For ScAu2BiO4 (P-3m1), the question was at which biaxial strain in the (0001) plane its strain normal to the plane would equal -0.56 %, within 0.10 %. It was answered with r2SCAN calculations run in VASP 6.6.1. Only -1.5, -0.75, +0.75 and +1.5 % were available as settings for the runs.

At -1.5 %, the first result was 1.13 %. The last value was too high. The next setting, -0.75 %, was taken from the side indicated by the fact that a crystal that is stretched in a plane usually gets thinner across it, and the run gave 0.56 %. The straight line through the two latest points met the target at about +0.72 %. At +0.75 %, the nearest available setting, the result was -0.56 %. That value was close enough to -0.56 %, and the search stopped there, having taken three runs.

The runs described above are collected in the table below, in the order in which they were performed.

| strain (%) | normal strain (%) |
|---|---|
| -1.5 | 1.13 |
| -0.75 | 0.56 |
| 0.75 | -0.56 |